This search looked for the biaxial strain in the (100) plane that brought the in-plane stress of ZrHfTi2O8 (C2/m) to -1.6 GPa, within 0.3 GPa, using PBEsol calculations in VASP. Runs were possible only at -1, -0.5, +0.5 and +1 %.

The starting point was +1 %, where the value came out as 3.1 GPa. The value so far was too high. Since more stretching needs more tensile stress, the next run used -0.5 %, which gave -1.5 GPa. This met the target within the tolerance. In all, two runs were made.